### Fermi velocity of Sc (hcp) as a function of pressure

The aim is to find the pressure at which Sc (hcp) has a Fermi velocity of 2.531 ×10⁵ m/s, within 0.010 ×10⁵ m/s. The Fermi velocity is calculated with PBE in Quantum ESPRESSO. The available settings are limited to 0, 1.5, 3 and 4.5 GPa.

At 0 GPa, the first run yields 2.313 ×10⁵ m/s. The value from the first run, at the end of the range, is too low. The search therefore continues on the one remaining side with 1.5 GPa, which yields 2.387 ×10⁵ m/s. A straight line through the last two runs reaches the target at about 4.4 GPa. The nearest available setting is 4.5 GPa, which gives 2.528 ×10⁵ m/s. This run is within the tolerance, and the search concludes after three runs.